# Crystals that contain lithium screened for a target elastic constant C44

The goal is an elastic constant C44 of 32.6 GPa, within 0.8 GPa, and the candidates are 12 crystals that contain lithium. Calculations with PBE+D3 in CP2K 2026.2 are done for one candidate at a time. The following table gives the volume per atom of the candidates, based on earlier calculations.

| candidate | volume per atom (Å³) |
|---|---|
| Li2CdCl4 (spinel) | 21.585 |
| LiIn2AgSe4 (I-4) | 26.874 |
| LiAgS (half-Heusler) | 17.174 |
| LiSbS2 (R-3m) | 20.332 |
| BaLi4Se2I2 (P4/mmm) | 29.548 |
| SrLi4Se2I2 (P4/mmm) | 27.497 |
| BaLi2 (P6/mmm) | 37.793 |
| NaLiS (half-Heusler) | 19.142 |
| Li3Ga (Fm-3m) | 15.404 |
| Li3In (Fm-3m) | 17.775 |
| LiAgBrCl (P4/mmm) | 21.258 |
| LiIn2AgTe4 (I-4) | 33.130 |

The selection is guided by a trend seen in earlier results for crystals that contain lithium: a larger volume per atom mostly comes with a lower elastic constant C44.

We start with LiAgS, which gives 16.3 GPa. Since the value is too low, the next choice is Li3Ga, with a smaller volume per atom of 15.404 Å³. The result is 32.5 GPa. This crystal meets the requirement, and the search ends here.